The aim here is to find the thickness of a film with (110) faces at which the electron affinity of AlN (zinc blende) reaches 3.60 eV within 0.03 eV, using PBEsol calculations in the unnamed plane-wave code. Runs are available at 4.6, 9.3, 13.9 and 18.6 Å and at no other settings, which means the setting in question can only be one of these.

The initial run is made at 13.9 Å and gives 3.03 eV. Being too low, this value calls for a second run to settle the direction, made at 9.3 Å and giving 3.11 eV. The last step went in the right direction but not far enough, so the next run goes further, to 4.6 Å, and gives 3.60 eV. That is close enough to 3.60 eV to fall within the tolerance, and no further runs were needed.